For Ga5Sb2As3 (R3m), I searched for the biaxial strain in the (0001) plane that sets its in-plane stress to 0.46 GPa, within 0.08 GPa, using SevenNet-0 in SevenNet 0.13.0. Only the following settings could be computed: -1, -0.5, +0.5 and +1 %.

I began with -1 %, which gives -0.85 GPa. So far the value was too low. It is well established that more stretching needs more tensile stress, so the next setting to try was +0.5 %, and it gave 0.41 GPa. That result lies within the tolerance, so two runs were all it took.